### Finding the biaxial strain in the (001) plane that gives Hf4Si2GeSnO16 (P-4m2) a target volume per atom

Here we search for the biaxial strain in the (001) plane that brings the volume per atom of Hf4Si2GeSnO16 (P-4m2) to 11.919 Å³ within 0.020 Å³, using PBE in VASP. Only -0.75, 0, +0.75 and +1.5 % can be chosen as settings for a run.

We begin with 0 %, which gives 11.805 Å³.

The current value is too low, and since stretching a crystal usually gives it more volume, we choose +0.75 % for the next run. It yields 11.921 Å³. This matches the target of 11.919 Å³ within the tolerance, so the search stops after two runs.